Target: a density of 7.474 g/cm³ for GaBiTeSe2 (P3m1), with a tolerance of 0.010 g/cm³. We vary the pressure and calculate each case with LDA in CP2K 2026.2. Any run has to use one of 0, 0.5, 1 and 1.5 GPa. Settings in between are not available.

The first run, at 0 GPa, gives 7.324 g/cm³. So far the result is too low. The physics helps here: pressure raises the density. Following that, we run 0.5 GPa and obtain 7.404 g/cm³. Drawing a line through the last two points puts the target near 0.94 GPa. We take 1 GPa, the closest option, and get 7.479 g/cm³. That is within the tolerance, so the search stops here.